Exercise: which of 12 crystals of the Cu3Au type has an elastic constant C12 of 195 GPa, within 7 GPa? The elastic constant C12 is calculated one candidate at a time with PBEsol in SIESTA 5.4.2. Earlier calculations give the following values of formation energy for the candidates.

```
candidate  formation energy (eV/atom)
GaRu3                           0.172
LaSn3                          -0.609
Pd3Pt                          -0.019
LaGe3                          -0.488
ScPd3                          -0.884
Au3Pd                          -0.063
Al3Ni                          -0.206
Cu3Pt                          -0.128
NiPd3                           0.042
NaTl3                          -0.085
CdPt3                          -0.183
NaPb3                          -0.135
```

Earlier results for crystals of the Cu3Au type show that those with a higher formation energy mostly have a higher elastic constant C12. This guides the choice of the next candidate. We begin with NaTl3 and obtain 27 GPa. This is too low, so a crystal with a higher formation energy is tried next: GaRu3, whose formation energy is 0.172 eV/atom. It gives 245 GPa. A straight line through the last two results puts the target at a formation energy of about 0.113 eV/atom. Of the remaining candidates, NiPd3 comes nearest (0.042 eV/atom). It gives 188 GPa. Since this agrees with the target 195 GPa, the crystal sought has been found.